This memo describes a search among 15 crystals of space group R3 for one with a band gap of 5.7 eV, within 0.2 eV. Candidates are calculated one by one with HSE06@PBE in GPAW. Structural relaxation was carried out in advance with r2SCAN, not with the method used for the values reported here.

The mean atomic masses of the candidates are known beforehand and are tabulated below.

```
candidate  mean atomic mass (u)
Al5BN6                     19.1
Si5Ge7                     54.1
Si3Sn3N8                   39.5
AlGa5N6                    38.3
KNaSb2O6                   40.2
Zr3Ge3N8                   43.1
Zn2SiSnO6                  37.4
Zn3SeS2                    56.5
Ag3SCl                     78.2
YAlGaInO6                  39.6
CsKSnH6O6                  26.2
Li7NbO6                    17.0
Li2ZrTeO6                  32.9
Zr3Sn3N8                   53.0
AlIn3O6                    46.7
```

Earlier results for crystals of space group R3 show that those with a higher mean atomic mass mostly have a smaller band gap. This guides the choice of the next candidate.

The search begins with AlGa5N6. Its band gap is calculated as 3.6 eV.

With the result too low, a candidate with a lower mean atomic mass is selected, namely Li7NbO6 at 17.0 u. It yields 5.8 eV.

This crystal matches the target of 5.7 eV within the tolerance. The search ends after two runs.